Sought: a crystal among 13 aluminium-doped crystals that contain germanium whose substitution energy is 1.6 eV, within 0.1 eV. The substitution energy is obtained with PBEsol in GPAW, for one candidate at a time. The following table lists the candidates together with their change in volume per atom, taken from earlier calculations.

| candidate | crystal structure | defect | change in volume (%) |
|---|---|---|---|
| SiGe2C | P3m1 | Al-doped, cell of 36 atoms | −0.1 |
| Ru4Si3Ge | R3 | Al-doped, cell of 32 atoms | −0.2 |
| GeC | P3m1 | Al-doped, cell of 30 atoms | 0.2 |
| Li2GePbS4 | I-42m | Al-doped, cell of 32 atoms | −0.3 |
| Ba2Ge | Pnma | Al-doped, cell of 24 atoms | 0.9 |
| WGe2 | I4/mmm | Al-doped, cell of 27 atoms | −0.2 |
| Si4Ge5Sn | R3m | Al-doped, cell of 30 atoms | 0.6 |
| SiGe2Sn | R3m | Al-doped, cell of 28 atoms | −1.6 |
| MgGeP2 | I-42d | Al-doped, cell of 32 atoms | 0.1 |
| SiGe5 | C2/m | Al-doped, cell of 24 atoms | 0.5 |
| Si9Ge7 | Pm | Al-doped, cell of 32 atoms | 0.8 |
| Ge7Sn | P3m1 | Al-doped, cell of 32 atoms | −1.6 |
| Si5Ge2Sn | P3m1 | Al-doped, cell of 32 atoms | 0.4 |

In the earlier results for aluminium-doped crystals that contain germanium, the substitution energy was mostly higher for crystals whose change in volume per atom is larger. This trend guided the order in which candidates were examined.

1. For the first candidate, Al-doped SiGe5, a value of 0.5 eV is found.
2. Since the value is too low, a candidate with a larger change in volume per atom is chosen. Al-doped Ba2Ge (0.9 %) gives 1.6 eV.

The target 1.6 eV is thereby met, so this crystal was taken as the one looked for.